This example shows how to search for the biaxial strain in the (0001) plane that brings the mean nearest-neighbour distance of MgZnSe2 (P3m1) to 2.4838 Å, within 0.0010 Å. Each run is a PBEsol calculation in Quantum ESPRESSO 7.5. Each calculation has to use one of the settings listed here: -1.6, -0.8, 0, +0.8 and +1.6 %.

The first run, at 0 %, gives 2.4719 Å. With the value currently too low, we can use the fact that stretching a crystal usually moves its atoms apart. This points us to +0.8 %, which gives 2.4782 Å. A linear estimate from the last two runs points to about +1.51 %. The nearest setting we can use is +1.6 %, and it gives 2.4845 Å. This is near enough to 2.4838 Å, so we stop after three runs.